Calculations with PBEsol in SIESTA determine at which pressure the mean nearest-neighbour distance of HfTaNb2N4 (P2/m) comes to 2.1894 Å within 0.0010 Å. The available settings are limited to 0, 2.5, 5 and 10 GPa.

The first run, at 2.5 GPa, gives 2.1875 Å. The current value is too low. Since pressure usually brings the atoms closer together, the next run uses 0 GPa and gives 2.1929 Å. The search ends without a match. The neighbouring settings 0 GPa and 2.5 GPa bracket the target of 2.1894 Å, yet both results lie outside the tolerance. 2.5 GPa comes closest, at 2.1875 Å, and a straight line between the two results crosses the target near 1.6 GPa.